For HfNbO4 (P-4m2), where does the volume per atom hit 10.668 Å³, to within 0.020 Å³, as we vary the pressure? We find out with PET-OMat-S in UPET. Keep in mind, though, that runs are possible at 0, 1.5, 3 and 6 GPa and nowhere in between.

Our opening run at 0 GPa yields 11.115 Å³. What we have so far is too high. Physics helps here: pressure lowers the volume per atom. Following that, the next setting is 3 GPa, and it gives 10.891 Å³. Drawing a straight line through the last two points puts the target near 6.0 GPa, so we go to 6 GPa, the closest available setting, and get 10.674 Å³. So we have hit the target of 10.668 Å³ within the tolerance, and it took three runs in total.

Putting it all in one place, the table shows the runs from above in the same order as they were carried out.

| pressure (GPa) | volume per atom (Å³) |
|---|---|
| 0 | 11.115 |
| 3 | 10.891 |
| 6 | 10.674 |